**Tuning the band gap of Na3Sb (P6_3/mmc) by biaxial strain in the (11-20) plane**

At what biaxial strain in the (11-20) plane is the band gap of Na3Sb (P6_3/mmc) equal to 0.349 eV, within 0.010 eV? We answer with PBEsol runs in VASP 6.6.1. We may compute the crystal at -2.4, -1.2, 0, +1.2 and +2.4 % and at no other setting.

Start at 0 %: the result is 0.437 eV.

One run above the target fixes no direction, so a second is made at +2.4 %, giving 0.271 eV.

The last two runs, joined by a straight line, meet the target at about +1.3 %. At +1.2 %, the nearest setting, the result is 0.354 eV.

This is within the tolerance, and the search stops here, after three runs.